Candidates are calculated one after another until one has a band gap of 0.722 eV, within 0.100 eV. The pool holds 15 crystals that contain aluminium. The method is PBE in CP2K 2026.2. Before these calculations, all structures were relaxed with PBEsol. For each candidate, the mean atomic mass is known in advance:

| candidate | mean atomic mass (u) |
|---|---|
| Al3GaSbAs3 (R3m) | 62 |
| AlFe2BiO6 (R3) | 44 |
| La2MnAlO6 (P4/mmm) | 46 |
| AlCu3 (Pm-3n) | 54 |
| AlHO2 (Pnma) | 15 |
| TaCr2AlSe6 (R3) | 79 |
| AlGa2InO6 (R3) | 38 |
| ZnAlRe2 (P4/mmm) | 116 |
| Al2SbP (P3m1) | 52 |
| Sc2AlIn3N6 (Cm) | 45 |
| AlInO3 (P6_3/mmc) | 38 |
| Al2Ga3InN6 (P3m1) | 38 |
| Al4CoNi2Cu (Pmmm) | 43 |
| Al2GaIn2As5 (Pm) | 73 |
| AlGa4Sb5 (I-4) | 91 |

Among crystals that contain aluminium, a higher mean atomic mass mostly goes with a smaller band gap. This rule comes from earlier results. It is used to pick the next candidate.

The search starts with TaCr2AlSe6. The result is 0.000 eV. The value is too low. The search moves to a lower mean atomic mass. For Al3GaSbAs3, with 62 u, the result is 0.645 eV. This crystal meets the target of 0.722 eV. The search ends here.